Among 9 crystals of space group Pm, one is to be found whose formation energy equals −0.299 eV/atom within a tolerance of 0.030 eV/atom. The candidates are calculated one after another, with r2SCAN+D3(BJ) in VASP 6.6.1.

The following values of the mean nearest-neighbour distance are available from earlier calculations.

```
candidate    mean nearest-neighbour distance (Å)
Bi3SbTe4Se2                                3.011
TaAlSe2S2                                  2.454
W3MoTe2Se5S                                2.528
HfSnTe3S                                   2.721
W3SnTe5Se3                                 2.683
W3MoTe2Se6                                 2.559
Sn4Te5S3                                   2.747
TaWS4                                      2.420
TaNb2VO10                                  1.817
```

Earlier results for crystals of space group Pm show a tendency for a larger mean nearest-neighbour distance to go with a higher formation energy, and this tendency guides the search.

A first calculation is made for W3MoTe2Se5S, giving −0.540 eV/atom. This is too low, so a crystal with a larger mean nearest-neighbour distance is taken next: W3MoTe2Se6, whose mean nearest-neighbour distance is 2.559 Å. It gives −0.505 eV/atom. As the result is too low, HfSnTe3S is taken next, its mean nearest-neighbour distance of 2.721 Å being larger. The calculation gives −0.716 eV/atom. The rule of thumb is not followed by HfSnTe3S, whose result lies further from the target. Factors other than the mean nearest-neighbour distance must therefore play a part, and the search is continued. Since the result falls short of the target, the next candidate should have a larger mean nearest-neighbour distance. Bi3SbTe4Se2 is chosen (3.011 Å), and −0.306 eV/atom is obtained. The search is concluded here, as this crystal gives the required value.